**Finding the thickness of a hydrogen-capped film with (111) faces that gives C (diamond) a chosen minimum direct gap**

For C (diamond) we are looking for the thickness of a hydrogen-capped film with (111) faces that gives a minimum direct gap of 2.64 eV, with a tolerance of 0.02 eV. The calculations use PBEsol in GPAW. The list of possible settings is short: 4.1, 8.2, 12.3 and 16.4 Å. Nothing outside that list can be run.

Starting at 4.1 Å, we get 3.03 eV. Starting at the edge of the available settings gave a value above what we want. Nothing lies past that edge, so the search can only continue inward, with 8.2 Å. That run gives 2.84 eV.

We keep going in the same direction, to 12.3 Å, since the last step didn't reach the target. The result is 2.72 eV. We moved in the right direction but fell short. The next run is further on, at 16.4 Å, and gives 2.65 eV. Close enough, so no further runs are needed.